## Finding a target refractive index at 589 nm with excitons among crystals that contain beryllium

Among 14 crystals that contain beryllium, I searched for one with a refractive index at 589 nm with excitons within 0.040 of 2.308, calculating the candidates one at a time with HSE06+BSE in VASP. Before the calculations, the crystal structures had been relaxed with r2SCAN.

Below, each candidate is listed with its known mean atomic mass.

| candidate | structure | mean atomic mass (u) |
|---|---|---|
| BeO | P4_2/mnm | 12.5 |
| MgBeC4 | Cmmm | 13.6 |
| ZnBeSe2 | P-4m2 | 58.1 |
| Zn3BeSe4 | P-43m | 65.1 |
| Zn3BeSeS3 | R3m | 47.5 |
| Na2BeSnS4 | I-4 | 37.7 |
| BeSiN2 | I-42d | 16.3 |
| BeO | wurtzite | 12.5 |
| Li2BeSnS4 | I-4 | 33.7 |
| BeO | zinc blende | 12.5 |
| BeSe | zinc blende | 44.0 |
| BeGeN2 | I-42d | 27.4 |
| ZnBe3Se4 | P-43m | 51.0 |
| ZnBeS2 | R3m | 34.6 |

Among crystals that contain beryllium, earlier results show that those with a higher mean atomic mass mostly have a higher refractive index at 589 nm with excitons. I used this to guide the choice.

The first candidate is Zn3BeSe4, and its refractive index at 589 nm with excitons comes out as 2.779.

That is too high, so I turned next to a crystal with a lower mean atomic mass: BeSe, whose mean atomic mass is 44.0 u. It gives 2.582.

The linear estimate from the last two results is a mean atomic mass of about 14.7 u. Among the remaining crystals, MgBeC4 with 13.6 u is nearest, and its result is 2.304.

I therefore take this crystal as the answer to the search, after three runs in total.